For K5AgS3 (P-62m), we look for the biaxial strain in the (0001) plane that brings the mean nearest-neighbour distance to 2.906 Å, allowing a deviation of 0.001 Å, and we do so by running PET-OMat-S calculations in UPET. The calculations, however, can be carried out only at 0, +0.5, +1 and +1.5 %, so any answer has to come from among these settings.

The search opens with a run at +0.5 %, which gives 2.913 Å. To correct a value that is too high, we use the fact that stretching a crystal usually moves its atoms apart. It points to 0 % as the next setting, for which we find 2.906 Å. This meets the target of 2.906 Å within the tolerance, which brings the search to an end.